### Crystals of four elements: locating a crystal by its density

Question: which of 12 crystals of four elements has a density of 4.964 g/cm³, within 0.200 g/cm³? Density was calculated one candidate at a time with SevenNet-l3i5 in SevenNet 0.13.0. Known beforehand for each candidate is its mean atomic mass:

| candidate | structure | mean atomic mass (u) |
|---|---|---|
| TiNbSi2Ge2 | C2 | 57.0 |
| ScAlGa2O6 | R3 | 30.7 |
| Zr2Hf2CN2 | R3m | 82.8 |
| TiFe2BiO6 | R3 | 46.5 |
| SrTiGa2O6 | R32 | 37.1 |
| SrMgC2O6 | Pmc2_1 | 23.2 |
| TaAlPb2O6 | Pmm2 | 71.8 |
| LuAl2GaO6 | P4/mmm | 39.5 |
| AlAgPtRu2 | I4mm | 106.4 |
| Al4Co3Ni2Ru3 | P2/m | 58.8 |
| RbLaRu2O6 | P4/mmm | 52.3 |
| Sr6GeSnO2 | Imm2 | 74.9 |

Earlier results for crystals of four elements show that those with a higher mean atomic mass mostly have a higher density. That guides the choice here.

The calculated density of Zr2Hf2CN2, the first candidate, is 9.751 g/cm³. Too high, so next a crystal with a lower mean atomic mass: SrTiGa2O6 (37.1 u), which gives 5.434 g/cm³. A linear estimate through the last two runs gives about 32.1 u in mean atomic mass. The closest candidate not yet run is ScAlGa2O6, at 30.7 u. It gives 5.038 g/cm³. This crystal meets the target within the tolerance. Total: three runs.